## Choice of biaxial strain in the (001) plane for a target volume per atom of CuSe (Cmcm)

Target: a volume per atom of 19.45 Å³ for CuSe (Cmcm), within 0.04 Å³. The biaxial strain in the (001) plane is varied, and each run is calculated with PET-OMAD-S in UPET. Calculations are available only at -1.6, -0.8, 0, +0.8 and +1.6 %.

A first run at 0 % gives 18.99 Å³. The result so far is too low. The search continues on the side indicated by the fact that stretching a crystal usually gives it more volume, with +1.6 % giving 19.44 Å³. This is within tolerance of the target, 19.45 Å³, and the search ends after two runs.